## Setting the in-plane stress of MgHgS2 (P-4m2) through the choice of biaxial strain in the (001) plane

Using VASP with PBE, we change the biaxial strain in the (001) plane for MgHgS2 (P-4m2) until its in-plane stress lies within 0.10 GPa of -1.07 GPa. Calculations are limited to the settings -2, -1, +1 and +2 %.

We start at -1 % and obtain -0.49 GPa.

So far the result is too high, and more stretching needs more tensile stress. The search therefore moves to -2 % and obtains -1.01 GPa. The result is close enough to -1.07 GPa, and the search ends here.